Search over biaxial strain in the (0001) plane for a target density in Si7Ge (R3m)

Task: find the biaxial strain in the (0001) plane at which the density of Si7Ge (R3m) reaches 2.812 g/cm³, within 0.005 g/cm³. Calculations use Tersoff in LAMMPS. No settings other than -2.25, -1.5, -0.75 and 0 % can be run.

A first run at 0 % gives a value of 2.748 g/cm³.

The result so far is too low, and stretching a crystal usually lowers its density. On that basis the search continues with -1.5 %, which returns 2.809 g/cm³.

This is within tolerance of the target, and the search ends.